Screening crystals of space group P-6m2 for a particular formation energy

Calculations with PBEsol in SIESTA 5.4.2 are used to identify which of 10 crystals of space group P-6m2 reaches a formation energy of 0.297 eV/atom, within 0.070 eV/atom. The candidates are treated one at a time. The table below lists the candidates together with their mean nearest-neighbour distance, as obtained in earlier calculations.

| candidate | mean nearest-neighbour distance (Å) |
|---|---|
| Ti4AlGeC2 | 2.2758 |
| MgZnNF | 2.0324 |
| Nb4VC2N3 | 2.1856 |
| BaLu2Ta | 3.1196 |
| Ba2Cu2AsP | 2.7380 |
| Zr3HfN4 | 2.2720 |
| Mo2SiC | 2.2824 |
| Ga2CO | 2.0239 |
| Y2In3Cd3 | 2.9914 |
| Li2CdSi | 2.4642 |

In crystals of space group P-6m2, as earlier calculations show, a larger mean nearest-neighbour distance mostly coincides with a higher formation energy. The search takes this tendency as its guide.

1. Calculated first, Mo2SiC has a formation energy of −0.169 eV/atom.
2. The last result lies below the target, which points to a crystal with a larger mean nearest-neighbour distance. Li2CdSi, at 2.4642 Å, produces 0.298 eV/atom.

This is the crystal the search was meant to find, and it took two runs to reach it.